The question was which of 11 crystals of space group P3m1 had a minimum direct gap of 2.45 eV, within 0.05 eV. It was answered by PBE0@PBE calculations in GPAW, one candidate after another. The crystal structures had been relaxed with PBE before these calculations.

The mean atomic mass of every candidate was already known and is listed below.

<table>
<tr><th>candidate</th><th>mean atomic mass (u)</th></tr>
<tr><td>Cd2HgSeS2</td><td>94.8</td></tr>
<tr><td>MgCdO2</td><td>42.2</td></tr>
<tr><td>Zn3CdO4</td><td>46.6</td></tr>
<tr><td>BeCd2SeS2</td><td>62.8</td></tr>
<tr><td>MgZn2CdO4</td><td>41.4</td></tr>
<tr><td>InAlSb2</td><td>96.3</td></tr>
<tr><td>Al2GaAs3</td><td>58.1</td></tr>
<tr><td>AlGaInN3</td><td>42.3</td></tr>
<tr><td>Zn3CdSe2S2</td><td>66.3</td></tr>
<tr><td>Mg3HgSeS3</td><td>56.1</td></tr>
<tr><td>Mg3TeSeS</td><td>51.9</td></tr>
</table>

Earlier results for crystals of space group P3m1 showed that those with a higher mean atomic mass mostly had a smaller minimum direct gap. This guided the choice of candidates.

The search started from Zn3CdO4, which gave 2.30 eV. The value fell short of the target, so the search moved to a lower mean atomic mass, taking MgCdO2 (42.2 u). It gave 2.85 eV. The straight line through the two latest results met the target at a mean atomic mass of about 45.4 u, and AlGaInN3, at 42.3 u, was the nearest candidate left. It gave 2.46 eV. With this, the crystal matching 2.45 eV had been found, after three runs.